To find a crystal among 13 crystals that contain tin whose Young's modulus equals 373.60 GPa within 10.00 GPa, we calculated the Young's modulus candidate by candidate using PET-OMAD-S in UPET 0.3.1. The candidates and their mean nearest-neighbour distance, taken from earlier calculations, are summarised in the following table.

| candidate | mean nearest-neighbour distance (Å) |
|---|---|
| Si2Ge3SnC6 (Cm) | 1.933 |
| Cd2SnPb2S5 (R3m) | 2.809 |
| Si3SnO8 (Immm) | 1.803 |
| Cd3Pt3Sn2 (Pm) | 2.714 |
| CaHfAu2Sn4 (P4/mmm) | 3.060 |
| TiSn3Te2Se2S4 (C2/m) | 2.577 |
| InAg3Au3Sn (P-6m2) | 2.907 |
| SnSe (rock salt) | 2.973 |
| CsSnI2Br (P4/mmm) | 3.214 |
| Cu3Au2Sn (C2) | 2.645 |
| Si5Sn (Imm2) | 2.384 |
| Ge5Sn7 (P3m1) | 2.634 |
| Sn2Pb2SeS3 (I4/mmm) | 2.913 |

For crystals that contain tin, a larger mean nearest-neighbour distance has mostly been found alongside a lower Young's modulus in earlier results, which informed the order in which candidates were examined.

We began with CsSnI2Br, for which the calculation yields 19.74 GPa. As the value lies below the target, the search continued with Si3SnO8, which has a smaller mean nearest-neighbour distance of 1.803 Å and gives 372.65 GPa. The crystal thus meets the target of 373.60 GPa within the tolerance and is the one the search was aimed at.